## Minimum direct gap among crystals of four elements

Using PBEsol+D3(BJ) in GPAW 26.7.0, the minimum direct gap of 12 crystals of four elements is calculated one candidate at a time until one lies within 0.10 eV of 0.75 eV. Structural relaxation was done separately, with r2SCAN, before these calculations.

For all candidates, the mean atomic mass is known in advance:

| candidate | mean atomic mass (u) |
|---|---|
| Mg2Zn4Te3S3 (Cm) | 65.8 |
| Be3HgSe2S2 (Pmm2) | 56.2 |
| Al4Sb2AsP (Pm) | 57.2 |
| MgZnGa4O8 (F-43m) | 35.5 |
| ZnSi2SnO6 (C2/c) | 33.6 |
| CdCu2SiSe4 (I-42m) | 72.9 |
| MgCd5SeS5 (P31m) | 68.8 |
| AgGeBO4 (I-4) | 36.5 |
| Ag6SbPTe6 (R3m) | 111.8 |
| SnAsPS6 (R3) | 46.3 |
| CsCdAs3O6 (R3) | 51.5 |
| Al2InSbP2 (Imm2) | 58.7 |

Since earlier results for crystals of four elements mostly pair a higher mean atomic mass with a smaller minimum direct gap, the candidates are chosen accordingly.

The first candidate is Mg2Zn4Te3S3, with a minimum direct gap of 0.63 eV. Below the target, the search moves to a lower mean atomic mass and takes Al2InSbP2 (58.7 u). This gives 0.26 eV. Al2InSbP2 does not follow the expected trend: its result moved away from the target. Other factors besides the mean atomic mass matter, and further candidates are calculated. Being below the target, this calls for a lower mean atomic mass. SnAsPS6, at 46.3 u, gives 0.68 eV. This crystal meets the target of 0.75 eV within the tolerance, and the search stops.